# Targeting a specified in-plane stress in TaN (WC type) through control of biaxial strain in the (0001) plane

The question addressed is which biaxial strain in the (0001) plane brings the in-plane stress of TaN (WC type) to 9.45 GPa, within 2.00 GPa. Answers are obtained from MACE-MPA-0 calculations carried out in MACE. Calculations are available only at the following settings: -2.4, -1.2, +1.2 and +2.4 %.

The search begins at −2.4 %, where the result is −20.19 GPa. The result up to this point is too low. Given that more stretching needs more tensile stress, the setting −1.2 % is examined next. It gives −9.83 GPa. A linear estimate from the two latest runs gives approximately +1.0 %. The nearest available setting is +1.2 %, where the result is 9.96 GPa. With this result inside the tolerance, the search is complete after three runs.

The table that follows lists each of the runs described above, ordered as they were performed.

```
strain (%)  in-plane stress (GPa)
−2.4                       −20.19
−1.2                        −9.83
1.2                          9.96
```